Here the search runs over 12 crystals that contain germanium. The aim is an effective hole mass of 1.598 mₑ, within 0.060 mₑ, and each candidate is calculated separately with GLLB-SC in GPAW. The structures used here are not relaxed with the present method but had been relaxed earlier with PBEsol. The following table gives, for each candidate, the band gap obtained in earlier calculations.

| candidate | band gap (eV) |
|---|---|
| Si3GeO8 (P2/m) | 6.37 |
| Hf2GeN4 (Pm) | 2.78 |
| TiGeO3 (P4mm) | 2.91 |
| GeC (zinc blende) | 2.66 |
| SiGe5Sn3C9 (P31m) | 2.16 |
| MgCdGe2P4 (I-4) | 2.35 |
| Si2Ge3Sn (C222_1) | 0.77 |
| Ti4PdPt3Ge4 (P-43m) | 1.24 |
| Si3GeSn2 (I-4m2) | 0.57 |
| Cs2Ge2I3Br3 (Cm) | 0.92 |
| Si5Ge7 (Cm) | 0.90 |
| Si9Ge (I-4) | 1.01 |

Within crystals that contain germanium, earlier results show a larger band gap mostly paired with a larger effective hole mass, and this is what guides the choice here.

We begin with Ti4PdPt3Ge4 and obtain 0.669 mₑ.

Since the value is too low, the next candidate is TiGeO3, with a larger band gap of 2.91 eV. Its result is 0.699 mₑ.

Too low. Following the rule of thumb, we choose Si3GeO8, whose band gap of 6.37 eV is larger, and find 1.557 mₑ.

With this, the crystal that matches the target of 1.598 mₑ has been found.